Strain along [001] under uniaxial stress as a control on the uniaxial stress of Sn (I4_1/amd)

Using r2SCAN in VASP, the strain along [001] under uniaxial stress is varied until the uniaxial stress of Sn (I4_1/amd) lies within 0.07 GPa of -0.28 GPa. Runs are possible at -1, -0.5, +0.5 and +1 % only, so the answer has to be one of these settings.

Starting at -1 %, the calculation gives -0.66 GPa. It is known that more stretching needs more tensile stress. With the current value too low, this points to +0.5 %, and the result there is 0.31 GPa. The last two runs, joined by a straight line, point to about -0.41 %. The run is made at -0.5 %, the nearest available setting, with a result of -0.32 GPa. This is within the tolerance, and the search ends after three runs.